I searched 12 crystals that contain oxygen for an elastic constant C12 of 99.3 GPa, with a tolerance of 5.0 GPa, calculating one candidate at a time with PET-OMAD-S in UPET 0.3.1. For each candidate, the volume per atom is known from earlier calculations and is shown below.

```
candidate                  volume per atom (Å³)
ScGaO3 (R3c)                              10.59
CdCO3 (R-3c)                              11.43
NbWCO (P3m1)                              12.54
CrReO6 (P4mm)                             12.65
MgSnO3 (cubic perovskite)                 12.66
VAuO2 (R-3m)                              13.18
Sr6HfO8 (Fm-3m)                           16.98
Ba2WMoO8 (I-4)                            16.50
Sr6SnO8 (Fm-3m)                           17.04
K2TaPO6 (Fm-3m)                           10.48
LiNbO3 (R-3)                              11.03
MoTeO6 (P4/mmm)                           14.29
```

For crystals that contain oxygen, earlier results show that those with a larger volume per atom mostly have a lower elastic constant C12, so I used that to guide the choice.

1. The first run, on Sr6HfO8, gives 50.5 GPa.
2. The value is too low, so MoTeO6 is tried next for its smaller volume per atom of 14.29 Å³. It gives 1.1 GPa.
3. That result for MoTeO6 goes against the trend, so the volume per atom alone doesn't decide it. I continued from this point. To bring the value up, K2TaPO6 is chosen for its smaller volume per atom (10.48 Å³). Result: 111.7 GPa.
4. A straight line through the last two results puts the target at a volume per atom of about 10.91 Å³. Of the candidates left, LiNbO3 comes nearest with 11.03 Å³, and it gives 106.2 GPa.
5. A linear estimate from the last two results gives a volume per atom of roughly 11.72 Å³, so I went with CdCO3 (11.43 Å³), the closest left, and got 97.0 GPa.

This is the one, and the search ends here.